Target: a density of 5.144 g/cm³ for Sr2ZrTiO6 (I4/m), within 0.010 g/cm³. Parameter: pressure. Method: CHGNet 0.3.0 in the chgnet package. Calculations are available only at the following settings: 0, 1.5, 3 and 6 GPa.

Run 1 at 3 GPa gives 5.224 g/cm³. Pressure raises the density, and the value so far is too high. The next run accordingly uses 0 GPa and yields 5.121 g/cm³. Between 0 GPa and 3 GPa the result crosses the target, so 1.5 GPa is chosen next, giving 5.174 g/cm³. The target of 5.144 g/cm³ falls between the results for 0 GPa and 1.5 GPa, which are neighbouring settings, but neither result is within the tolerance. No available setting meets the target. The nearest result is 5.121 g/cm³, from 0 GPa. A straight line between the two results gives 5.144 g/cm³ at about 0.7 GPa.